Which thickness of a film with (0001) faces gives SiO2 (P3_121) the electron affinity I want

At which thickness of a film with (0001) faces does the electron affinity of SiO2 (P3_121) reach 4.555 eV, within 0.009 eV? I answered this with PBEsol calculations in Quantum ESPRESSO. I have 5.5, 9.1, 12.7 and 16.4 Å to choose from when setting up runs, and nothing in between.

At 5.5 Å the result is 4.737 eV. Since the starting setting was already an extreme one and the result was too high, I could only move in one direction. The next run, with 12.7 Å, gives 4.596 eV. Right direction, not far enough yet. Next is 16.4 Å, giving 4.559 eV. That is within the tolerance, so the search ends here.